The question is which of 15 crystals that contain yttrium reaches a volume per atom of 26.62 Å³ within 0.90 Å³. Calculations with PBE in VASP address one candidate at a time. Candidates and their known mean atomic mass:

```json
[
  {"candidate": "YAl2N3 (P3m1)", "mean atomic mass (u)": 30.82},
  {"candidate": "Nd2Y2Cl (Cmmm)", "mean atomic mass (u)": 100.35},
  {"candidate": "Tb3YPb (Cmmm)", "mean atomic mass (u)": 154.58},
  {"candidate": "Y2As (antifluorite)", "mean atomic mass (u)": 84.24},
  {"candidate": "Y4I (Cmmm)", "mean atomic mass (u)": 96.50},
  {"candidate": "Y3SiC (Pmc2_1)", "mean atomic mass (u)": 61.36},
  {"candidate": "GdYF (P-6m2)", "mean atomic mass (u)": 88.38},
  {"candidate": "YGaF (P-6m2)", "mean atomic mass (u)": 59.21},
  {"candidate": "Yb2YC (P4/mmm)", "mean atomic mass (u)": 111.75},
  {"candidate": "Y3AlN4 (P1)", "mean atomic mass (u)": 43.72},
  {"candidate": "Y5AlN6 (Pmmm)", "mean atomic mass (u)": 46.30},
  {"candidate": "Y3Ir (Cu3Au type)", "mean atomic mass (u)": 114.73},
  {"candidate": "Li2Y (cubic Laves)", "mean atomic mass (u)": 34.26},
  {"candidate": "YW3 (Cu3Au type)", "mean atomic mass (u)": 160.11},
  {"candidate": "YIn3N4 (P3m1)", "mean atomic mass (u)": 61.17}
]
```

The choice relies on earlier results for crystals that contain yttrium: where the mean atomic mass is higher, the volume per atom is mostly larger.

Li2Y is calculated first: 23.69 Å³.

That is too low. Next comes a crystal with a higher mean atomic mass: Y5AlN6, at 46.30 u. It gives 13.85 Å³.

Against the rule of thumb, Y5AlN6 lies further from the target. So mean atomic mass does not decide alone. The search goes on. Since the result is too low, I moved to Nd2Y2Cl, whose mean atomic mass is higher at 100.35 u, and this gives 42.18 Å³.

From a straight line through the last two points, the target corresponds to a mean atomic mass of about 70.66 u. Y3SiC, at 61.36 u, comes nearest among those left and yields 22.07 Å³.

Below target. GdYF, whose mean atomic mass is higher at 88.38 u, gives 27.39 Å³.

This crystal is the one sought. Search complete.